This section searches 12 crystals of space group C2/m for a band gap of 0.88 eV ± 0.09 eV. Calculations use LDA in GPAW, one candidate at a time. The calculations use structures previously relaxed with PBEsol. Mean atomic mass is already known for each candidate:

| candidate | mean atomic mass (u) |
|---|---|
| Sc5In2N7 | 39.46 |
| Y2Sc2InN5 | 45.26 |
| Ta4Co7Cu | 99.99 |
| Pt6WMo2 | 171.80 |
| Si2GePbO8 | 38.67 |
| Ga4GeO8 | 36.89 |
| Ge3SnO8 | 38.72 |
| CdPb5Te6 | 159.50 |
| CoCu | 61.24 |
| Na2MgGeO4 | 25.86 |
| Sc5Al2N7 | 26.91 |
| CaMg2Hg3O6 | 65.54 |

Earlier results for crystals of space group C2/m show that those with a higher mean atomic mass mostly have a smaller band gap. This guides the choice of candidates.

For CdPb5Te6, the first candidate, the calculation gives 0.19 eV. Too low. Next candidate with a lower mean atomic mass: Ta4Co7Cu (99.99 u), result 0.00 eV. Ta4Co7Cu does not follow the rule of thumb: its result lies further from the target. Mean atomic mass alone does not determine the outcome. Since the value is below the target, CoCu is chosen for its lower mean atomic mass (61.24 u). Result: 0.00 eV. The result falls short of the target. The next choice, Na2MgGeO4, has a lower mean atomic mass of 25.86 u and gives 2.72 eV. A straight line through the last two results puts the target at a mean atomic mass of about 49.79 u. Of the candidates left, Y2Sc2InN5 comes nearest, at 45.26 u, and it gives 0.70 eV. Fitting a straight line to the last two points gives a mean atomic mass of about 43.53 u. Sc5In2N7, at 39.46 u, is the nearest match left. It yields 0.91 eV. The result matches 0.88 eV, so this crystal is the one sought. The search ends after six runs.